The task is to find a mean nearest-neighbour distance of 2.5339 Å, within 0.0200 Å, among 12 crystals of four elements. Candidates are calculated one at a time using AM05 in VASP 6.6.1. The mean atomic masses of the candidates, known in advance, are:

<table>
<tr><th>candidate</th><th>structure</th><th>mean atomic mass (u)</th></tr>
<tr><td>Rb2LiFeF6</td><td>P-3m1</td><td>34.8</td></tr>
<tr><td>BaZr2GeO6</td><td>Pmm2</td><td>48.8</td></tr>
<tr><td>Sr2TaGaO6</td><td>Fm-3m</td><td>52.2</td></tr>
<tr><td>TiTaAlW</td><td>F-43m</td><td>109.9</td></tr>
<tr><td>Mn3CoNiPt</td><td>P4mm</td><td>79.6</td></tr>
<tr><td>La4Se3S2O2</td><td>Amm2</td><td>80.8</td></tr>
<tr><td>Zn4Te2SeS</td><td>C2</td><td>78.5</td></tr>
<tr><td>TaNbAsP</td><td>Cm</td><td>94.9</td></tr>
<tr><td>NiPdPt4Si3</td><td>Pm</td><td>114.4</td></tr>
<tr><td>Ba2TiNbO6</td><td>P4/mmm</td><td>51.1</td></tr>
<tr><td>Ge3TeSeS</td><td>P3m1</td><td>76.1</td></tr>
<tr><td>VGeSnC</td><td>P3m1</td><td>63.6</td></tr>
</table>

Among crystals of four elements, a higher mean atomic mass has mostly gone with a larger mean nearest-neighbour distance in earlier results, and the search uses this as a guide.

The first candidate is Mn3CoNiPt, and its mean nearest-neighbour distance comes out as 2.5027 Å. Since the value is below the target, we turn to La4Se3S2O2, with a higher mean atomic mass of 80.8 u. It returns 2.5410 Å. That meets the target of 2.5339 Å within the tolerance. The search ends here, after two runs.